**The band gap of crystals that contain hafnium and the choice of a suitable crystal**

From 10 crystals that contain hafnium, a crystal is to be identified whose band gap is 2.2 eV, within 0.1 eV. The band gap is obtained one candidate at a time from LDA calculations in VASP 6.6.1. All calculations use crystal structures that had previously been relaxed with r2SCAN. Already known for all candidates is the mean atomic mass, listed in the table below.

```
candidate,mean atomic mass (u)
HfMoN2 (P-3m1),75.61
BaMgZrHfO6 (I-4),52.73
HfTiPb2O6 (Fm-3m),73.68
HfSnO4 (Cm),60.20
Hf3Si2 (P4/mbm),118.33
ZrHf3CN3 (Amm2),85.09
HfTiO4 (Cm),48.39
HfTa2C3 (Immm),96.07
KLaHf2O6 (Amm2),63.10
HfZnGa2N4 (I-42m),54.92
```

The choice is guided by earlier results for crystals that contain hafnium: where the mean atomic mass is higher, the band gap mostly takes a smaller value.

1. The first crystal calculated is HfTa2C3, with a result of 0.0 eV.
2. The value is too low. Taking KLaHf2O6 next, whose mean atomic mass is 63.10 u and thus lower, gives 3.4 eV.
3. A straight line through the last two results puts the target at a mean atomic mass of about 74.74 u. Of the crystals left, HfMoN2 comes nearest, with 75.61 u. It gives 0.0 eV.
4. The last two results, joined by a straight line, point to a mean atomic mass of about 67.52 u. The nearest candidate left is HfTiPb2O6 (73.68 u), which gives 2.3 eV.

As this agrees with the target value of 2.2 eV within the tolerance, this crystal is the one sought.